The workflow varies the biaxial strain in the (001) plane for WMoO6 (Amm2). It stops when the calculated in-plane stress is within 0.500 GPa of 5.010 GPa. All runs use revPBE in SIESTA 5.4.2. Runs are possible only at the following settings: -2, -1, +1 and +2 %.

The first run is at -2 %. It gives -5.027 GPa. The value so far is too low. Since more stretching needs more tensile stress, the next setting is taken from the side this points to. That setting is +1 %. It gives 2.551 GPa.

The linear estimate through the two latest points is +2.0 %. Rounded to an available setting, this is +2 %. The calculation there gives 5.035 GPa. This value lies within the tolerance. The search is complete after three runs.